## Target band gap among crystals that contain magnesium

It is to be determined which of 11 crystals that contain magnesium reaches a band gap of 1.2 eV, with a tolerance of 0.2 eV. The calculations are run one candidate at a time in the unnamed plane-wave code, with r2SCAN. For reference, volume per atom is listed below for all candidates, taken from calculations made earlier.

```
candidate                 volume per atom (Å³)
Mg2Sn (Fm-3m)                             25.8
MgSe (zinc blende)                        26.3
MgO (NiAs type)                            9.4
Mg2C (antifluorite)                       13.3
MgO (zinc blende)                         11.9
SrMg (CsCl type)                          37.0
MgO (CsCl type)                            9.0
MgO2 (R-3m)                               10.0
Mg2OsH6 (Fm-3m)                            8.2
KMgF3 (cubic perovskite)                  12.6
MgO (Ibam)                                11.5
```

Among crystals that contain magnesium, a larger volume per atom has mostly been found together with a smaller band gap in earlier results. The choice of the next candidate was guided by this. First, Mg2Sn is tried, giving 0.2 eV. With the result below the target, Mg2C is calculated next, as its volume per atom of 13.3 Å³ is smaller. This yields 1.1 eV. The target of 1.2 eV is met within the tolerance, so this crystal is the one that was looked for.